## Setting the mean nearest-neighbour distance of Ti6Si2B (P-62m) by variation of biaxial strain in the (0001) plane

For Ti6Si2B (P-62m), the biaxial strain in the (0001) plane was sought at which the mean nearest-neighbour distance equalled 2.506 Å to within 0.001 Å. The mean nearest-neighbour distance was calculated with MACE-MPA-0 using MACE 0.3.16. The calculations were restricted to -0.8, 0, +0.8 and +1.6 %, and no other settings were available.

Starting at 0 %, the calculation gave a value of 2.499 Å. The current value was too low, and because stretching a crystal usually moves its atoms apart, the search turned to the side this implied. At +1.6 % the result was 2.513 Å. The last two results, joined by a straight line, pointed to roughly +0.80 %. Since +0.8 % was the nearest available setting, the run was made there, giving 2.506 Å. This value satisfied the tolerance set for the target, and the search finished after three runs in total.